# Pressure and the density of ZrMoO5 (I4mm)

The runs below seek the pressure at which ZrMoO5 (I4mm) has a density of 3.26 g/cm³, within 0.04 g/cm³. All of them were carried out with SevenNet-l3i5 in SevenNet 0.13.0. Runs can be carried out at 0, 4, 8 and 12 GPa and at no other settings.

The initial run is made at 0 GPa and gives 3.13 g/cm³.
The result up to here was too low. Given that pressure raises the density, the appropriate next setting was 8 GPa, and it gave 3.38 g/cm³.
According to a linear estimate based on the last two runs, the target is reached at about 4.2 GPa. The nearest available setting is 4 GPa, where the result is 3.25 g/cm³.
That result lies close enough to the target of 3.26 g/cm³, and no further runs were needed.